Selecting one of the crystals that contain scandium by its Fermi velocity

optB86b-vdW calculations in VASP are run on 8 crystals that contain scandium, one at a time, until one shows a Fermi velocity of 6.0 ×10⁵ m/s within 0.1 ×10⁵ m/s. Known mean nearest-neighbour distances from earlier calculations, one per candidate:

| candidate | structure | mean nearest-neighbour distance (Å) |
|---|---|---|
| ScCu | CsCl type | 2.7980 |
| ScAl | CsCl type | 2.9091 |
| ScB2 | P6/mmm | 2.0488 |
| ScAg2 | I4/mmm | 2.8963 |
| ScAg | CsCl type | 2.9457 |
| ScCu2 | I4/mmm | 2.6694 |
| ScCd | CsCl type | 3.0351 |
| ScAu2 | I4/mmm | 2.8644 |

The choice follows a trend from earlier results for crystals that contain scandium: where the mean nearest-neighbour distance is larger, the Fermi velocity is mostly lower.

We begin with ScCd. Its Fermi velocity comes out as 3.3 ×10⁵ m/s. The result lies below the target. A crystal with a smaller mean nearest-neighbour distance comes next, ScCu2 (2.6694 Å), and gives 5.0 ×10⁵ m/s. To raise the value, the next choice has a smaller mean nearest-neighbour distance: ScB2, with 2.0488 Å, giving 6.0 ×10⁵ m/s. This crystal is the one that was looked for, so the search ends after three runs.